Finding a crystal with a given mean nearest-neighbour distance among crystals of four elements

Among 16 crystals of four elements, we look for one with a mean nearest-neighbour distance of 2.807 Å ± 0.030 Å. Candidates are calculated one by one with PBE in CP2K. The mean atomic mass of each candidate is already known:

```
candidate     structure  mean atomic mass (u)
LiCdAsO4            I-4                  36.9
Ti3NbAl6Ni2        P2/m                  43.0
Sc2AlIn2N5          R3m                  41.7
NiIrRuSi6          I4mm                  57.8
MgTaZnRe          F-43m                 114.2
Zr3Hf2Ti3Si8       Pmm2                  62.4
CrWMo2N4          P-3m1                  60.5
AlIn2Sb2P          C2/m                  88.5
TaSi2Ge2C            Cm                  65.7
La2LuYO6             Cm                  63.8
LuAlGa2S6            R3                  53.4
LaPdRuSn2         I-4m2                 116.8
Cd3Pb3B2C2        P-6m2                 100.4
RbLaZr2S6        P4/mmm                  59.9
BaCaHf2O6         Fm-3m                  63.0
RbTeSeO6           Imma                  43.1
```

In earlier results on crystals of four elements, the mean nearest-neighbour distance was mostly larger for those with a higher mean atomic mass. This trend guides the choice.

We begin with Ti3NbAl6Ni2. Its mean nearest-neighbour distance comes out as 2.584 Å. The last result is below the target, so Zr3Hf2Ti3Si8 follows, whose mean atomic mass of 62.4 u is higher. It yields 2.657 Å. The last two results, joined by a straight line, point to a mean atomic mass of roughly 102.3 u. Among those left, Cd3Pb3B2C2 is closest at 100.4 u, and its result is 2.447 Å. Cd3Pb3B2C2 goes against the rule of thumb, since its result lies further from the target. The mean atomic mass alone does not decide the outcome. Since the value falls short of the target, we pick LaPdRuSn2, with a higher mean atomic mass of 116.8 u. Its result is 2.826 Å. This is the crystal the search was looking for. It took four runs.